At which biaxial strain in the (0001) plane does the density of W2Si (P-31m) come to 12.583 g/cm³, within 0.005 g/cm³? We answer this with PBEsol calculations in GPAW. Calculations are available only at -2, -1, 0, +1 and +2 %.

A first run at 0 % returns 12.526 g/cm³.

It is known that stretching a crystal usually lowers its density. As the result was too low, the search moved to -2 % and obtained 12.594 g/cm³.

The runs at -2 % and 0 % enclose the target. We therefore choose -1 %, between them, which gives 12.569 g/cm³.

Although 12.583 g/cm³ falls between the results for the adjacent settings -2 % and -1 %, neither lies within the tolerance. The closest result is 12.594 g/cm³, from -2 %. A linear estimate between the two places the target at about -1.6 %.